Searching among point defects in crystals that contain nitrogen for a target change in volume per atom

The target is a change in volume per atom of 5.76 %, within 0.10 %, among 10 point defects in crystals that contain nitrogen. Calculations with PBE in Quantum ESPRESSO were done for one candidate at a time.

The table below lists the distance to the site's neighbours of each candidate, taken from earlier calculations.

| candidate | crystal structure | defect | mean distance to neighbours (Å) |
|---|---|---|---|
| Al2PN | P3m1 | 5.56% Cd | 2.22 |
| MoN | WC type | 25% W | 2.18 |
| AlGa5P3N3 | P3m1 | O-doped, cell of 36 atoms | 2.23 |
| TaN | NiAs type | P-doped, cell of 36 atoms | 2.35 |
| Na5C3N6 | Im-3m | O-doped, cell of 28 atoms | 1.27 |
| VN | WC type | 12.5% C | 2.07 |
| Zr2HfTiN4 | R3m | C-doped, cell of 32 atoms | 2.21 |
| GaIn3N4 | P-43m | 6.25% C | 2.14 |
| Ga4AsPN2 | P3m1 | 6.25% Cd | 2.31 |
| Ta3CN2 | Amm2 | 16.7% Bi | 2.47 |

The choice of candidates was guided by earlier results for point defects in crystals that contain nitrogen, in which a larger distance to the site's neighbours is mostly accompanied by a larger change in volume per atom. I began with MoN with 25% W, which gives 0.46 %. As this is too low, a crystal with a larger distance to the site's neighbours was needed, and Ta3CN2 with 16.7% Bi, at 2.47 Å, gives 5.69 %. The result is within the tolerance of the target, which means this is the crystal being looked for. The search took two runs.